**Selecting one of the crystals of four elements by its effective hole mass**

Which of 12 crystals of four elements reaches an effective hole mass of 1.576 mₑ, within 0.050 mₑ? To answer this, I computed the effective hole mass of one candidate at a time with r2SCAN in GPAW 26.7.0. I took the crystal structures from earlier relaxations performed with LDA.

Table 1 lists the band gap of each candidate, taken from earlier calculations.

| candidate | structure | band gap (eV) |
|---|---|---|
| CsKH2F4 | I422 | 7.41 |
| ScCdS2Cl | P2/m | 1.22 |
| Ga5InAs3P3 | P3m1 | 0.68 |
| Mg2TiGeO6 | R3 | 3.89 |
| K2SnAs2S6 | P-3 | 1.75 |
| B3AsPN | P3m1 | 0.44 |
| Al2In2As3P | Pm | 1.34 |
| NaAg2PS4 | P-42c | 1.82 |
| LuAlGa2S6 | R3 | 1.50 |
| Ba2ZrTiO6 | Fm-3m | 2.90 |
| Ga4Sb2AsP | I-4 | 1.20 |
| InCdS2Cl | P2/m | 1.23 |

Among crystals of four elements, a larger band gap has in earlier calculations mostly gone together with a larger effective hole mass, and I relied on this to choose the next candidate.

1. The first candidate was InCdS2Cl, for which I obtained an effective hole mass of 0.939 mₑ.
2. The result lies below the target, which calls for a larger band gap. I took Ba2ZrTiO6, at 2.90 eV, and its calculation gave 1.167 mₑ.
3. That is too low. Moving to a larger band gap, I calculated Mg2TiGeO6, whose band gap is 3.89 eV, and found 1.604 mₑ.

The crystal thus meets the criterion, and the search was complete after three runs.